At what biaxial strain in the (001) plane does the volume per atom of Co3NiSi8 (I4/mmm) come to 12.98 Å³, within 0.01 Å³? This is settled by calculations with PBE in CP2K. Runs could be performed at 0, +0.75, +1.5 and +2.25 % and at no other settings.

The initial run at 0 % yields 12.90 Å³.

Since stretching a crystal usually gives it more volume and the present value is too low, +0.75 % is the natural next setting. It yields 12.98 Å³.

This lies within the tolerance, and the search ends after two runs.